We screen 8 point defects in crystals that contain silicon for a change in volume per atom of 1.49 %, allowing 0.30 %, with sequential PBE calculations in CP2K 2026.2. We list the distance to the site's neighbours of all candidates, taken from earlier calculations, in the table below.

```json
[
  {"candidate": "Ni8Si3Ge", "crystal structure": "Pm", "defect": "12.5% Au", "mean distance to neighbours (Å)": 2.72},
  {"candidate": "W3Si5Ge", "crystal structure": "Cm", "defect": "In-doped, cell of 27 atoms", "mean distance to neighbours (Å)": 2.74},
  {"candidate": "NiPdSiGe", "crystal structure": "Pmm2", "defect": "25% Sn", "mean distance to neighbours (Å)": 2.75},
  {"candidate": "CoPtSi2", "crystal structure": "Pmc2_1", "defect": "25% In", "mean distance to neighbours (Å)": 2.69},
  {"candidate": "Si2Ge3Sn5", "crystal structure": "Cm", "defect": "11.1% Al", "mean distance to neighbours (Å)": 2.61},
  {"candidate": "Si5Ge", "crystal structure": "P3m1", "defect": "As-doped, cell of 36 atoms", "mean distance to neighbours (Å)": 2.44},
  {"candidate": "CoSi2", "crystal structure": "fluorite", "defect": "12.5% Pd", "mean distance to neighbours (Å)": 2.47},
  {"candidate": "SiGe5", "crystal structure": "R3", "defect": "In-doped, cell of 24 atoms", "mean distance to neighbours (Å)": 2.62}
]
```

For point defects in crystals that contain silicon, a larger distance to the site's neighbours mostly goes with a larger change in volume per atom in earlier results. We use this trend to choose the next candidate. Our first calculation, for CoPtSi2 with 25% In, gives 9.09 %. This is too high, so we turn to a crystal with a smaller distance to the site's neighbours: CoSi2 with 12.5% Pd, with a distance to the site's neighbours of 2.47 Å, gives 2.82 %. Since the result is too high, the next candidate has a smaller distance to the site's neighbours. As-doped Si5Ge (2.44 Å) gives -0.17 %. The results to date and the search rule narrow the distance to the site's neighbours of the wanted crystal to the range from 2.44 Å to 2.47 Å. No candidate that we have not yet tried falls within it, so the search stops after three runs. The closest value comes from CoSi2 with 12.5% Pd, at 2.82 %.